This page records a search for the biaxial strain in the (0001) plane at which the volume per atom of Ga4TeSeS2 (P3m1) comes to 23.71 Å³, with a tolerance of 0.05 Å³. All runs use PBE+D3(BJ) in GPAW. The set of possible runs is fixed: -3, -2, -1 and 0 %.

At 0 %, the first value obtained is 24.42 Å³. As stretching a crystal usually gives it more volume, and the result so far is too high, −2 % is tried next. It yields 23.72 Å³. That is close enough to the target of 23.71 Å³, and the search stops after two runs.